### Finding the right biaxial strain in the (100) plane for a chosen density in HfTa2Ge6 (C222)

The question here is which biaxial strain in the (100) plane brings the density of HfTa2Ge6 (C222) to 11.39 g/cm³, within 0.03 g/cm³. We answer it with r2SCAN calculations in GPAW. The choice is limited to the settings that can actually be calculated, namely -3, -2, -1 and 0 %.

The first run, at -2 %, gives 11.29 g/cm³. The value so far is too low. Since stretching a crystal usually lowers its density, the next setting to try is -3 %, which gives 11.46 g/cm³. No setting hits the target. The target of 11.39 g/cm³ lies between the results for -3 % and -2 %, two neighbouring settings, yet neither comes within the tolerance. The closest is -3 %, at 11.46 g/cm³. A straight line between the two results would reach the target at about -2.6 %.